# Finding the biaxial strain in the (010) plane that gives TaNbW2Se8 (Pmm2) a chosen density

For TaNbW2Se8 (Pmm2), we want the biaxial strain in the (010) plane that gives a density of 8.587 g/cm³ within 0.030 g/cm³. Calculations with r2SCAN+D3(BJ) in VASP settle this. We can run the calculations at -3.6, -2.4, -1.2 and 0 %, and at no other settings.

The search begins with a run at 0 %, which gives 8.267 g/cm³. Because stretching a crystal usually lowers its density, a value that is too low calls for -2.4 % next. This run gives 8.602 g/cm³. This meets the target of 8.587 g/cm³ within the tolerance, so no further runs are needed. In total the search took two runs.